Which of the crystals that contain lead comes closest to the wanted effective hole mass

Which of 12 crystals that contain lead has an effective hole mass of 0.533 mₑ, within 0.040 mₑ? To find out, we calculate the effective hole mass for one candidate after another with r2SCAN+rVV10 in VASP.

For each candidate, the band gap is known from earlier work, and the table below summarises it.

| candidate | band gap (eV) |
|---|---|
| SnPbSeS (Amm2) | 0.80 |
| HfTiPb2O6 (Fm-3m) | 2.80 |
| HgPbS2 (P3m1) | 0.96 |
| ZnPbSe2 (Cm) | 0.86 |
| MgPbS2 (R3m) | 1.44 |
| Sr3PbO4 (I4mm) | 2.59 |
| Pb4Bi4Te5Se5 (Pm) | 0.85 |
| Ba2TiPbO6 (P4/mmm) | 1.18 |
| Pb2SeS (P4mm) | 0.48 |
| Pb4Sb2Te2S5 (R-3m) | 0.43 |
| PbHCl2 (P2_1/c) | 1.02 |
| MgPbO2 (P4/nmm) | 2.27 |

To pick candidates, we rely on what earlier results for crystals that contain lead show: those with a larger band gap mostly also have a larger effective hole mass.

1. A first calculation for PbHCl2 gives an effective hole mass of 1.233 mₑ.
2. Because the result is too high, we choose Pb4Sb2Te2S5 next, whose band gap of 0.43 eV is smaller. Its value is 0.136 mₑ.
3. Because the result is too low, we choose HgPbS2 next, whose band gap of 0.96 eV is larger. Its value is 0.680 mₑ.
4. A linear estimate based on the last two results points to a band gap of about 0.82 eV. Among the candidates still open, SnPbSeS (0.80 eV) is nearest, giving 0.169 mₑ.
5. From a straight line through the previous two points, the target should correspond to a band gap near 0.91 eV. ZnPbSe2, with 0.86 eV, is the closest candidate left and comes out at 0.328 mₑ.

The search is closed without a match. In the course of five runs, the computed results and the search rule together indicated that the crystal we want should have a band gap between 0.86 eV and 0.96 eV, yet none of the candidates still left to try has a band gap in that span. The closest we came was with HgPbS2, at 0.680 mₑ.